At which biaxial strain in the (001) plane does the mean nearest-neighbour distance of Co3SiSn3 (Cm) come to 2.356 Å, within a tolerance of 0.002 Å? Calculations with LDA, carried out in CP2K 2026.2, are used to answer this. Runs were possible at -1, 0, +1 and +2 % only, and the discussion below is confined to these settings.

A first run is made at 0 %, yielding 2.367 Å. At -1 %, the calculation gives 2.357 Å. This setting was selected because the preceding value was too high and because stretching a crystal usually moves its atoms apart. With this result, the target of 2.356 Å is met within the tolerance, and the search concludes after two runs.